The question in this section is which of 16 crystals that contain chlorine has a band gap of 5.82 eV, to within 0.20 eV. The band gap was calculated one candidate at a time with HSE06 in the unnamed code. The crystal structures had already been relaxed with PBEsol before these calculations were done. The table below gives the mean atomic mass of every candidate, which was known beforehand.

\begin{tabular}{lrr}
\hline
candidate & structure & mean atomic mass (u) \\
\hline
K6MnCl8 & Fm-3m & 38 \\
Cs2Pb2I2BrCl3 & Pmmm & 112 \\
YBi2ClO4 & P4/mmm & 76 \\
Y2I2NCl & P-4m2 & 80 \\
Rb2SnCl6 & Fm-3m & 56 \\
K2Na3Cl5 & I4/mmm & 32 \\
Cs4MoPbCl12 & R-3m & 70 \\
PrBi2ClO4 & P4/mmm & 82 \\
NbCrAs2Cl2 & P2/m & 61 \\
Cs2CuBiCl6 & Fm-3m & 75 \\
Cs4ZrGeCl12 & R-3m & 62 \\
Cs2Pb2IBr2Cl3 & Pmm2 & 107 \\
Lu2Cl3F3 & P-6m2 & 64 \\
Na6MnCl8 & Fm-3m & 32 \\
ErBi2ClO4 & P4/mmm & 86 \\
Cs2TiBr3Cl3 & R3m & 73 \\
\hline
\end{tabular}

For crystals that contain chlorine, earlier results suggest that a higher mean atomic mass usually goes with a smaller band gap. This trend helped to decide which candidate to try next.

The calculation for Cs2Pb2IBr2Cl3, the first candidate, gives 2.21 eV.

The value is below the target, so the next candidate has a lower mean atomic mass. This is Lu2Cl3F3 (64 u), which gives 5.93 eV.

Since this is within the tolerance, the search ended here with the crystal that was being looked for, having needed two runs.